The question was what strain along [0001] under uniaxial stress brings the volume per atom of CrSi2 (P6_422) to 11.634 Å³, give or take 0.020 Å³. I searched for the answer with PBEsol in the unnamed code. I can't choose the setting freely. The runs can be done at -1.2, 0, +1.2 and +2.4 % and at no other values.

I started at 0 % and got 11.585 Å³.
The last result was too low, and since stretching a crystal usually gives it more volume, +2.4 % was the sensible next setting. That run gave 11.745 Å³.
From a linear estimate based on the last two results, the target should lie near +0.7 %. I ran the closest available setting, +1.2 %, and got 11.664 Å³.
I ended without a setting that works. 0 % and +1.2 % are adjacent settings whose results bracket 11.634 Å³, yet both miss the tolerance. +1.2 % comes closest at 11.664 Å³, and interpolating linearly puts the target near +0.7 %.